### Hunting for a particular band gap among crystals of space group R3m

Which of 9 crystals of space group R3m has a band gap of 0.975 eV, to within 0.070 eV? To find out, the band gap is calculated for one candidate at a time with r2SCAN in VASP. The formation energy of every candidate is known from earlier calculations and is listed here.

```
candidate   formation energy (eV/atom)
In5As2P2N                        -0.19
MnCdS2                           -0.93
TiSnPb2O6                        -2.09
TiMoSiC                          -0.44
Mg2Hg2SeS3                       -0.88
Ga7Sb2As5                        -0.36
Al4GaAsP4                        -0.67
Cs4CdAsP                         -0.51
Ga2Au2C3                          1.06
```

Previous results for crystals of space group R3m suggest a useful rule: where the formation energy is higher, the band gap is mostly smaller. The search makes use of this.

The first candidate is In5As2P2N, with a band gap of 0.000 eV.

The result falls short, pointing to a crystal with a lower formation energy. We take MnCdS2, at -0.93 eV/atom, and obtain 1.065 eV.

A straight line through the last two points suggests a formation energy near -0.87 eV/atom. Of those left, Mg2Hg2SeS3 (-0.88 eV/atom) comes closest, and yields 0.994 eV.

That settles it: this is the crystal that meets the target of 0.975 eV.